## Screening crystals of three elements for a wanted minimum direct gap

The question is which of 9 crystals of three elements has a minimum direct gap of 1.48 eV, within 0.05 eV. The minimum direct gap is calculated for one candidate at a time with LDA in Quantum ESPRESSO.

The volume per atom values below come from earlier calculations, one for each candidate.

```
candidate  structure  volume per atom (Å³)
LaInO3          P3m1                  13.8
CuPN2          I-42d                   9.2
Al4AsP3         P3m1                  20.6
ZrTiO4         P-4m2                  10.0
Al5InSb6        P31m                  29.1
MnCr2O4       I4_1md                   9.9
BaMg2As2       P-3m1                  25.7
Ba2RuH6        Fm-3m                  13.6
BaTiO3          Amm2                  12.4
```

In crystals of three elements, the volume per atom and minimum direct gap have tended to move in opposite directions in earlier results: a larger volume per atom mostly means a smaller minimum direct gap. That guides the search.

For the first calculation I took BaTiO3. The result is 2.23 eV.

Too high, so the next choice is Al4AsP3, whose volume per atom is larger at 20.6 Å³. The result is 1.93 eV.

Since the result is too high, I moved to a crystal with a larger volume per atom, namely BaMg2As2 (25.7 Å³), which gives 1.51 eV.

That is within tolerance, so this crystal is the answer to the search.